# Matching a prescribed mean nearest-neighbour distance within a set of crystals of space group R3m

Using VASP with mBEEF, mean nearest-neighbour distance is calculated candidate by candidate to find which of 10 crystals of space group R3m reaches 2.412 Å within 0.030 Å. The table below lists the known mean atomic mass of every candidate.

| candidate | mean atomic mass (u) |
|---|---|
| ScAlIn2N4 | 44.70 |
| GaAlAs2 | 61.64 |
| KNaNb2O6 | 34.39 |
| SnTe | 123.16 |
| YScIn2N4 | 52.44 |
| MgTe | 75.95 |
| Sn4Se7S | 88.31 |
| CdHgS2 | 94.28 |
| ScGaIn2N4 | 50.04 |
| GeTe | 100.11 |

Guided by earlier results for crystals of space group R3m, in which a higher mean atomic mass mostly accompanies a larger mean nearest-neighbour distance, the search picks candidates accordingly. The first candidate, Sn4Se7S, gives a mean nearest-neighbour distance of 2.674 Å. Next is GaAlAs2, whose mean atomic mass of 61.64 u is lower. Its result is 2.454 Å. The linear estimate for mean atomic mass is about 56.55 u. Of the remaining candidates, YScIn2N4 (52.44 u) is nearest and returns 2.326 Å. Combining the completed calculations with the search criterion places the mean atomic mass of the sought crystal between 52.44 u and 61.64 u. None of the untested candidates lies within this window. Among the crystals computed so far, GaAlAs2 came closest, with 2.454 Å.